To identify, among 9 crystals of space group Imm2, a crystal with a minimum direct gap of 2.58 eV to within 0.07 eV, PBEsol0 calculations in VASP are carried out for one candidate after another. The calculations start from structures that had been relaxed with r2SCAN. The table below gives the mean atomic mass of each candidate, which is known in advance.

| candidate | mean atomic mass (u) |
|---|---|
| GaB2Sb2As | 68 |
| YScGaN3 | 41 |
| YScInN3 | 48 |
| Ga3AsP2 | 58 |
| In3AsP2 | 80 |
| YScBN3 | 31 |
| Al2GaSb2As | 74 |
| Al3AsP2 | 36 |
| SnPb2Te2Se | 145 |

Among crystals of space group Imm2, a higher mean atomic mass has generally gone together with a smaller minimum direct gap in earlier results. The search makes use of this. The calculation for YScInN3, the first candidate, yields 3.38 eV. To lower the result, a candidate with a higher mean atomic mass is needed, and In3AsP2 (80 u) is calculated next, giving 1.52 eV. A straight line through the last two results puts the target at a mean atomic mass of about 62 u. Of the remaining candidates, Ga3AsP2 comes nearest (58 u), and it gives 2.86 eV. Joining the last two results by a straight line suggests a mean atomic mass near 63 u. Among those left, GaB2Sb2As (68 u) is the nearest and gives 2.58 eV. The target of 2.58 eV is matched to within the tolerance, and the search among the crystals stops here.